This section asks which thickness of a film with (111) faces gives Fe (bcc) a work function of 4.15 eV, within 0.01 eV. Each run is a PBEsol calculation in GPAW 26.7.0. Runs are only possible at the following settings: 4, 4.8, 5.6 and 6.4 Å.

Our first run is at 5.6 Å and gives 4.12 eV. Since the result is too low and the direction is not yet known, a second run at 4.8 Å is needed. It yields 4.05 eV. The last step went the wrong way, so the next run is at 6.4 Å, on the other side. It gives 4.15 eV. That is within the tolerance, so the search stops here.